Search among films that contain indium for a given surface energy

This entry seeks a crystal with a surface energy of 1.06 J/m², within 0.03 J/m², among 12 films that contain indium. Each candidate is calculated in turn with PET-MAD-S 1.6+D3(BJ), using UPET. Earlier calculations give the mean nearest-neighbour distance of every candidate, as set out in the following table.

```
candidate,crystal structure,film,mean nearest-neighbour distance (Å)
AlIn2Sb2As(11-20),P3m1,6.7 Å,2.6385
ScInPN(11-20),R3m,5.6 Å,2.1587
In3AsP2(010),Imm2,12.8 Å,2.5434
AlIn4Sb2P3(11-20),R3m,4.3 Å,2.5032
GaIn5P6(10-10),P31m,18.7 Å,2.4606
GaIn4As5(010),Imm2,10.8 Å,2.5586
InSb(110),zinc blende,9.2 Å,2.8079
CuInS2(110),I-42d,7.9 Å,2.2906
InAlN2(11-20),P3m1,9.9 Å,1.9142
ScInCdO4(11-20),R3m,5.1 Å,2.0433
GaIn2As3(100),Imm2,8.5 Å,2.5021
In5As2P3(11-20),R3m,6.3 Å,2.5538
```

Among films that contain indium, a larger mean nearest-neighbour distance has mostly gone with a lower surface energy in earlier results, and the choice is guided by this.

Starting with GaIn2As3(100), one obtains 0.70 J/m². The result falls short of the target. The next candidate is therefore CuInS2(110), whose mean nearest-neighbour distance is smaller at 2.2906 Å, and it yields 0.68 J/m². The value for CuInS2(110) departs from the target rather than approaching it, so the mean nearest-neighbour distance is only a partial guide. With the result below the target, ScInCdO4(11-20) follows, having a mean nearest-neighbour distance of 2.0433 Å, which is smaller. Its result is 1.40 J/m². Drawing a straight line through the two latest results gives a mean nearest-neighbour distance of roughly 2.1601 Å. ScInPN(11-20), with 2.1587 Å, is nearest among those remaining and returns 1.06 J/m². As the value meets the target of 1.06 J/m² within the tolerance, the search ends with this crystal.